## Setting the band gap of Mo2Te3S (Imm2) through the biaxial strain in the (010) plane

The task is to find the biaxial strain in the (010) plane at which Mo2Te3S (Imm2) has a band gap of 0.27 eV, within 0.01 eV. I use optB88-vdW calculations in CP2K for it. The available runs cover -1, -0.5, 0, +0.5 and +1 %, with nothing in between.

I start at 0 % and get 0.37 eV. Too high so far, and one point does not show which way to move. A second run at -0.5 % gives 0.41 eV. The linear estimate from the last two runs puts the target at about +1.25 %. At +1 %, the closest setting I can use, the value is 0.27 eV. This meets the target 0.27 eV within the tolerance, so no further runs are needed.